## Finding the share of In replaced by Al at which Ga3InN4 (Cm) reaches a target lattice parameter b

At which share of In replaced by Al does the lattice parameter b of Ga3InN4 (Cm) reach 3.23 Å, within 0.01 Å? We answer this with SevenNet-0 calculations in SevenNet. You can only run the calculation at the following settings: 0, 33.3, 66.7 and 100 %.

We start at 100 % and get 3.19 Å.
With 33.3 %, the next run gives 3.27 Å. This is the only direction left, because the first run used the last setting at one end of the range and its value was too low.
From a straight line through the last two points, the target should lie near 67 %. The closest setting we can use is 66.7 %, and there the result is 3.23 Å.
The result is within the tolerance, and the search is finished after three runs.